Calculations with r2SCAN in GPAW 26.7.0 are used to find the biaxial strain in the (0001) plane at which the volume per atom of SiGe5 (P-3m1) matches 21.2 Å³, with a tolerance of 0.1 Å³. Runs were possible at -3, -2, -1 and 0 % only, and the discussion below is confined to these settings.

At −1 %, the initial calculation yields a value of 22.0 Å³.

At −3 %, the calculation gives 21.2 Å³. This setting was selected because the preceding value was too high and because stretching a crystal usually gives it more volume.

This lies within the tolerance, and the search therefore ends after two runs.